Using UPET 0.3.1 with PET-OMAD-S, several runs were made to find the pressure at which Ca3PbO (Pm-3m) has a minimum optical phonon frequency of 115.36 cm⁻¹, allowing a difference of 0.60 cm⁻¹. Only a fixed set of settings is available for the runs, namely 0, 1, 2 and 3 GPa.

A first run is made at 0 GPa, and it gives 103.62 cm⁻¹. Since the first result was too low and it came from the setting at the very end of the range, the search had to move in the only direction left. This led to 2 GPa, which gave 111.61 cm⁻¹. A linear estimate from the last two runs gives about 2.9 GPa. The next run is therefore made at 3 GPa, the nearest available setting, and gives 115.54 cm⁻¹. The result is within the tolerance, so the search is complete after three runs.

Below, the runs are shown together in one table, in the same order as they were carried out.

```
pressure (GPa)  min. optical phonon at Γ (cm⁻¹)
0                                        103.62
2                                        111.61
3                                        115.54
```